Using PBEsol in VASP, we search for the biaxial strain in the (0001) plane at which the mean nearest-neighbour distance of VC (WC type) comes to 2.0775 Å, allowing a deviation of 0.0020 Å. The calculations cover only the settings -2, -1, 0, +1 and +2 %.

The search opens with a run at 0 %. It yields 2.0940 Å. So far the value is too high. Given that stretching a crystal usually moves its atoms apart, the search turns to -2 %, where the calculation yields 2.0773 Å. This meets the target 2.0775 Å within the tolerance and ends the search after two runs.